This search looks for the share of Si replaced by Bi that brings the lattice parameter a of Si (Ia-3) to 6.759 Å, within 0.006 Å, using r2SCAN in the unnamed plane-wave code. We can run at 0, 1.56, 3.12 and 6.25 %, nothing in between.

The first run, at 1.56 %, gives 6.673 Å.
The value is below the target. A single run says nothing about direction, so 6.25 % is tried as well and gives 6.763 Å.
Done. At 6.25 % the result is 6.763 Å, within range of 6.759 Å, after two runs.
By interpolation between the runs, the setting for exactly 6.759 Å is about 6.04 %.